# Which of the films that contain tellurium has the wanted electron affinity

The task is to find, among 9 films that contain tellurium, one whose electron affinity is 2.789 eV to within 0.030 eV. Each candidate is calculated separately with HSE06@PBE in GPAW 26.7.0. The geometry of each crystal was taken from a previous relaxation with r2SCAN.

From earlier calculations we know the band gap of each candidate. These values are collected below.

| candidate | crystal structure | film | band gap (eV) |
|---|---|---|---|
| TlAgTe(010) | Pnma | 4.8 Å | 1.14 |
| MgZnTe2(11-20) | R3m | 4.4 Å | 3.41 |
| NaLaTe2(10-10) | R-3m | 7.9 Å | 2.60 |
| Zn2HgTe3(11-20) | P3m1 | 6.6 Å | 2.07 |
| ZnCdTeSe(11-20) | R3m | 6.5 Å | 2.31 |
| InTlTe2(101) | I4/mcm | 10.9 Å | 1.36 |
| Cd4TeSeS2(010) | Cm | 4.3 Å | 3.07 |
| MgCd2Te2Se(010) | Cm | 11.2 Å | 2.39 |
| Mg2Zn4Te3S3(010) | Cm | 6.2 Å | 3.24 |

The choice is guided by earlier results for films that contain tellurium, in which a larger band gap mostly comes with a smaller electron affinity. First, NaLaTe2(10-10) is calculated. The result is 3.026 eV. This is too high, so the next candidate should have a larger band gap: Cd4TeSeS2(010), with 3.07 eV. It gives 3.399 eV. Contrary to expectation, the result for Cd4TeSeS2(010) lies further from the target. The band gap is only a rough guide, and we continue. Since the value is too high, we choose MgZnTe2(11-20), whose band gap is larger, at 3.41 eV. Its result is 2.774 eV. Its value matches the target of 2.789 eV within the tolerance, and the search stops after three runs.